The aim is to find which of 12 crystals of three elements has a maximum zone-centre phonon frequency without LO shift of 361.6 cm⁻¹ within 20.0 cm⁻¹. Calculations with PET-OMAD-S in UPET treat the candidates one after the other.

Earlier calculations provide the mean nearest-neighbour distance of each candidate, listed in the following table.

```json
[
  {"candidate": "Al3SbAs2 (P3m1)", "mean nearest-neighbour distance (Å)": 2.491},
  {"candidate": "W2SiC (P-6m2)", "mean nearest-neighbour distance (Å)": 2.286},
  {"candidate": "ZnSe2C2 (Pc)", "mean nearest-neighbour distance (Å)": 1.820},
  {"candidate": "GaIn4N5 (Imm2)", "mean nearest-neighbour distance (Å)": 2.076},
  {"candidate": "Sn3Te2Se (I4/mmm)", "mean nearest-neighbour distance (Å)": 3.027},
  {"candidate": "Zr3Nb2N5 (R-3m)", "mean nearest-neighbour distance (Å)": 2.230},
  {"candidate": "Ta2Nb3C5 (Amm2)", "mean nearest-neighbour distance (Å)": 2.251},
  {"candidate": "VGaO4 (I-4m2)", "mean nearest-neighbour distance (Å)": 1.874},
  {"candidate": "Ti2TaAl5 (P4/mmm)", "mean nearest-neighbour distance (Å)": 2.764},
  {"candidate": "Al2AsP (Cm)", "mean nearest-neighbour distance (Å)": 2.391},
  {"candidate": "ZnHgSe2 (R3m)", "mean nearest-neighbour distance (Å)": 2.495},
  {"candidate": "Ta2GeC (Immm)", "mean nearest-neighbour distance (Å)": 2.259}
]
```

The choice of candidates follows a trend seen in earlier results for crystals of three elements. In these, a larger mean nearest-neighbour distance usually comes with a lower maximum zone-centre phonon frequency without LO shift. The first candidate is Ta2GeC, whose maximum zone-centre phonon frequency without LO shift comes out at 803.2 cm⁻¹. Since the result is too high, the next candidate has a larger mean nearest-neighbour distance. Ti2TaAl5 (2.764 Å) gives 328.7 cm⁻¹. This is too low, so we turn to a crystal with a smaller mean nearest-neighbour distance: ZnHgSe2, with a mean nearest-neighbour distance of 2.495 Å, gives 208.1 cm⁻¹. Against expectation, the result for ZnHgSe2 is further from the target, so the mean nearest-neighbour distance gives only partial guidance. We keep searching. To bring the value up, we move to W2SiC, which has a smaller mean nearest-neighbour distance (2.286 Å). Its result is 670.5 cm⁻¹. A linear estimate from the last two results places the target near a mean nearest-neighbour distance of 2.426 Å. The nearest remaining candidate, Al2AsP with 2.391 Å, yields 422.2 cm⁻¹. A straight line through the last two results puts the target at a mean nearest-neighbour distance of about 2.417 Å. Of the remaining candidates, Al3SbAs2 comes closest (2.491 Å) and gives 354.1 cm⁻¹. This crystal fulfils the criterion, which concludes the search.